### Finding the strain along [111] under uniaxial stress at which InP (zinc blende) reaches a target volume per atom

The question addressed here is the strain along [111] under uniaxial stress needed for the volume per atom of InP (zinc blende) to reach 26.616 Å³ within 0.030 Å³. It is answered by LAK calculations run in VASP. Calculations are available only at -2, -1, 0, +1 and +2 %.

A first calculation at +1 % yields 26.842 Å³.
It is known that stretching a crystal usually gives it more volume. Given a result that is too high, the search continued with −1 %, which gave 26.523 Å³.
A linear estimate from the last two runs places the target near −0.4 %. The closest setting that can be used is 0 %, and it yields 26.682 Å³.
The neighbouring settings −1 % and 0 % give results on either side of 26.616 Å³, both outside the tolerance. No setting in the search satisfies it. The best available is 0 %, with 26.682 Å³, while a linear estimate puts the target at about −0.4 %.